This example asks at which strain along [11-20] under uniaxial stress the volume per atom of NiCu9 (P-6m2) equals 11.937 Å³, to within 0.008 Å³. We answer it by calculations in MACE with MACE-MPA-0. Calculations are available only at the following settings: -2, -1, 0, +1 and +2 %.

A first run at 0 % yields 11.897 Å³. The value so far is too low. Since stretching a crystal usually gives it more volume, the next setting should lie on the side this indicates, so we try +1 %. It gives 11.933 Å³. This is within the tolerance of the target, so the search ends here.